You wanted to know what pressure brings the mean nearest-neighbour distance of FeNi4Ru3 (R-3m) to 2.593 Å, give or take 0.001 Å. I ran RPBE calculations in VASP to find out. The calculations can only be run at 0, 2.5, 5 and 7.5 GPa.

I started at 0 GPa, which gave 2.602 Å. Because pressure usually brings the atoms closer together, a value that is too high tells you which side of the range to search. I therefore went to 5 GPa and got 2.583 Å. A straight line through the last two runs reaches the target at about 2.4 GPa. The nearest available setting is 2.5 GPa, which gave 2.592 Å. That falls within the tolerance, so no further runs were needed.

For reference, here are all the runs described above, in the order I did them.

| pressure (GPa) | mean nearest-neighbour distance (Å) |
|---|---|
| 0 | 2.602 |
| 5 | 2.583 |
| 2.5 | 2.592 |